Using GFN1-xTB in tblite 0.8.0, we look for a crystal with a longitudinal speed of sound of 6.711 km/s, within 0.200 km/s, among 9 crystals of three elements. The candidates are calculated one by one.

The table below lists the volume per atom for each candidate, taken from earlier calculations.

| candidate | volume per atom (Å³) |
|---|---|
| Si4Ge5Sn (Imm2) | 23.901 |
| Al2AsP (P-4m2) | 21.448 |
| In4SbP3 (I-42m) | 28.133 |
| In4As3P (P3m1) | 27.661 |
| B3AsP2 (Cmc2_1) | 12.339 |
| In5As2P3 (Imm2) | 27.125 |
| Si5SnN8 (R-3m) | 9.275 |
| Ga6As5N (P3m1) | 22.083 |
| Ag4Br3Cl (Pm-3m) | 24.371 |

Earlier results for crystals of three elements show that those with a larger volume per atom mostly have a lower longitudinal speed of sound. We use this to guide the choice.

1. Our first run is for Si4Ge5Sn, which gives 5.444 km/s.
2. Too low. Next is Al2AsP, whose volume per atom is smaller, at 21.448 Å³. Its result is 6.061 km/s.
3. The value is too low, so we choose B3AsP2, which has a smaller volume per atom of 12.339 Å³. The calculation gives 9.450 km/s.

This is where the search stops without a match. Going by the results so far and the rule we used to pick candidates, the crystal we want should have a volume per atom between 12.339 Å³ and 21.448 Å³. None of the untried candidates falls in that window. The closest we got was Al2AsP, with 6.061 km/s.